Worked example: which share of Au replaced by Ag yields the wanted density for CsAuO (I4/mmm)

Our target is a density of 5.3 g/cm³ for CsAuO (I4/mmm), with a tolerance of 0.1 g/cm³. The quantity to vary is the share of Au replaced by Ag. Calculations are done with PBE+D3(BJ) in SIESTA 5.4.2. The allowed settings are 0, 25, 50, 75 and 100 %, and no others.

Step 1: run at 25 %. The value is 6.7 g/cm³. That is too high. A single point does not show the trend. A run at 0 % gives 7.1 g/cm³. We moved away from the target. The next setting, 50 %, lies on the other side. There we get 6.2 g/cm³. That step was in the right direction, but too short. The next run is at 75 %. It yields 5.7 g/cm³. A straight line through the last two runs reaches the target at about 95 %. The nearest available setting is 100 %. It gives 5.3 g/cm³. This is within the tolerance. The search ends here.